## Searching films with (110) faces that contain iron for a target surface energy

This search covers 9 films with (110) faces that contain iron. The goal is a surface energy of 2.14 J/m², within 0.03 J/m². Each candidate is calculated in turn with PBE in GPAW 26.7.0.

Earlier calculations give the mean nearest-neighbour distance for every candidate. They are listed here.

```
candidate,crystal structure,film,mean nearest-neighbour distance (Å)
AlFe(110),CsCl type,16.3 Å,2.48
Fe3Co(110),Fm-3m,8.0 Å,2.43
FeNi(110),P4/nmm,5.3 Å,2.47
MnGaFePt(110),F-43m,8.5 Å,2.57
MnFe2Co(110),P4mm,6.0 Å,2.41
FeCo(110),CsCl type,10.0 Å,2.43
FeRu(110),CsCl type,10.5 Å,2.53
Fe2CoNi(110),P4/mmm,6.2 Å,2.42
Fe2Co(110),Cmme,5.8 Å,2.39
```

Earlier results for films with (110) faces that contain iron show a trend. Those with a larger mean nearest-neighbour distance mostly have a lower surface energy. This trend guides the choice of candidates. The first crystal tried is MnGaFePt(110), with a surface energy of 1.60 J/m². The value falls short of the target. The search moves to a smaller mean nearest-neighbour distance. FeNi(110) has 2.47 Å and gives 2.32 J/m². The linear estimate for the mean nearest-neighbour distance is about 2.50 Å. Of the remaining crystals, AlFe(110) is closest, at 2.48 Å. The value is 1.89 J/m². Result: none found. The mean nearest-neighbour distance sought lies between 2.47 Å and 2.48 Å, judging by the search rule and the data gathered. Every candidate inside that window has already been tried. The best result belongs to FeNi(110), at 2.32 J/m².